Which of 9 crystals of space group R-3c has a maximum zone-centre phonon frequency without LO shift of 578.48 cm⁻¹, within 30.00 cm⁻¹? We calculate the maximum zone-centre phonon frequency without LO shift for one candidate at a time with PBE in Quantum ESPRESSO. Below is the volume per atom for each candidate. These values come from earlier calculations.

| candidate | volume per atom (Å³) |
|---|---|
| LiBiO3 | 12.402 |
| In2O3 | 13.249 |
| YGaO3 | 11.344 |
| WO3 | 13.929 |
| Rh2S3 | 16.553 |
| Sc2O3 | 11.886 |
| InBO3 | 10.820 |
| ZnCO3 | 9.802 |
| Al2O3 | 8.803 |

In earlier results for crystals of space group R-3c, the volume per atom and the maximum zone-centre phonon frequency without LO shift mostly move in opposite directions. A larger volume per atom points to a lower maximum zone-centre phonon frequency without LO shift. This guides the search.

First we calculate Sc2O3. The maximum zone-centre phonon frequency without LO shift is 624.89 cm⁻¹.

The result is above the target. Next is LiBiO3, whose volume per atom is larger, at 12.402 Å³. It gives 586.82 cm⁻¹.

This crystal meets the target of 578.48 cm⁻¹. The search ends here.